# Locating a wanted effective electron mass among crystals of four elements

Here the question is which of 13 crystals of four elements reaches an effective electron mass of 0.085 mₑ, within 0.010 mₑ. We answer it by calculating one candidate after another with PBE+D3(BJ) in CP2K.

Previous calculations fix the band gap of every candidate. The table below gathers these results.

```
candidate     structure  band gap (eV)
MgInS2I            P2/m          0.930
Zn3CdTe2Se2        Cmm2          0.758
MgZnH4O4           C2/m          2.998
Li2HIO             Pnma          4.435
LuAgNF              R3m          0.577
Zn2GeSnN4            Pc          0.946
RbSrIBr2         P4/mmm          3.736
AlAuBr2Cl2           Cm          1.288
AlGaInP3           Imm2          1.474
Al3Ga3SbAs5          Cm          0.525
Cs2Pb2Br3Cl3       Fmmm          1.789
AlGaIn2O6            Cm          1.579
CaCu2SnSe4        I-42m          0.302
```

The search draws on a trend among crystals of four elements: in earlier results, those with a larger band gap mostly show a larger effective electron mass.

We begin with Cs2Pb2Br3Cl3 and obtain 0.227 mₑ. Too high, so we pick a crystal with a smaller band gap. The choice is CaCu2SnSe4, at 0.302 eV, which gives 0.084 mₑ. This crystal is the one the search looks for, so the search ends.